The target is a shear modulus of 76.60 GPa, within 4.00 GPa. The candidates are 12 crystals with the rock-salt structure that contain nitrogen. Each is calculated in turn with PET-MAD-S 1.6 in UPET. The table gives the formation energy for each candidate. These values come from earlier calculations.

| candidate | formation energy (eV/atom) |
|---|---|
| LuN | -2.14 |
| TiN | -1.99 |
| ZrN | -1.98 |
| InN | 0.04 |
| AlN | -1.49 |
| NbN | -1.13 |
| ScN | -2.23 |
| YN | -2.01 |
| LaN | -1.65 |
| HfN | -1.91 |
| TaN | -0.98 |
| VN | -1.18 |

The choice rests on earlier results for crystals with the rock-salt structure that contain nitrogen. There, a higher formation energy mostly comes with a lower shear modulus.

The first candidate is TiN. Its shear modulus comes out as 153.27 GPa.

Too high. The next candidate needs a higher formation energy. We take TaN, at -0.98 eV/atom. The result is 59.06 GPa.

The linear estimate from the last two results is a formation energy of about -1.17 eV/atom. The closest remaining candidate is VN, with -1.18 eV/atom. Its result is 108.61 GPa.

Draw a straight line through the last two points. It meets the target near a formation energy of -1.05 eV/atom. NbN is closest, at -1.13 eV/atom, and yields 74.43 GPa.

This matches the target of 76.60 GPa. The crystal sought is found after four runs.